Locating the biaxial strain in the (0001) plane at which Si5Sn (P3m1) attains a given band gap

Using VASP 6.6.1 with r2SCAN, we determine the biaxial strain in the (0001) plane at which the band gap of Si5Sn (P3m1) comes to 0.333 eV, allowing a tolerance of 0.020 eV. Runs are limited to -2.4, 0, +1.2 and +2.4 %, and no intermediate settings are available.

At 0 %, the starting point, the result is 0.227 eV. The value falls short of the target. Since one run alone does not indicate the direction, we try +1.2 % next and obtain 0.342 eV. The result is within the tolerance of the target value, so no further runs are needed.